The task: find the pressure at which LaTe (rock salt) has a volume per atom of 32.7 Å³, give or take 0.1 Å³. Calculations with r2SCAN, run in the unnamed plane-wave code, will answer it. Keep in mind that runs can only be done at the following settings: 0, 1.5, 3 and 4.5 GPa.

Our first try is at 0 GPa, and it gives 34.3 Å³.

So far the value is too high. Since pressure lowers the volume per atom, the next setting should lie on the side this points to, so we try 3 GPa. It gives 32.7 Å³. We are now within the tolerance, which ends the search after two runs.